## Determination of the share of O replaced by F at which VO2 (rutile) attains a prescribed lattice parameter a

Runs at different values of the share of O replaced by F were performed with r2SCAN in the unnamed plane-wave code in order to bring the lattice parameter a of VO2 (rutile) to 4.554 Å, within 0.002 Å. Only the settings 0, 6.25, 12.5 and 25 % could be sampled in the runs.

A first run at 12.5 % gives 4.572 Å.

With the value too high and the direction of change not yet known, a second setting, 25 %, is tried. This gives 4.589 Å.

As the previous change increased the deviation from the target, the next run is carried out at 6.25 % on the opposite side and gives 4.555 Å.

The target value, 4.554 Å, is thus reached within the tolerance, and the search was stopped.